Among 10 crystals of four elements, a crystal with a longitudinal speed of sound of 6.3 km/s (tolerance 0.2 km/s) is sought. Each candidate is calculated separately with PET-OMat-S in UPET.

Known values of mean atomic mass for all candidates:

```
candidate         mean atomic mass (u)
ZnCuSeS (P3m1)                      60
CoCu2SnTe4 (C2)                    102
HfTa2NbN4 (Pmm2)                    86
Pd3Pt2IrGe3 (Pm)                   124
Al3Ga3AsP5 (P1)                     43
ZrHf2C2N (C2/m)                     81
In2Ni3PBr (R3m)                     74
CsBiP2Se6 (P2_1)                    88
Ti4Al3Si4Ge (C2)                    38
CdHgTeSe (I-4m2)                   130
```

The choice is guided by earlier results for crystals of four elements: in these, the longitudinal speed of sound is mostly lower where the mean atomic mass is higher.

1. Run 1, Ti4Al3Si4Ge: 7.0 km/s.
2. To lower the result, Al3Ga3AsP5 is chosen, whose mean atomic mass is higher (43 u). Its value is 6.4 km/s.

This crystal meets the criterion, which concludes the search.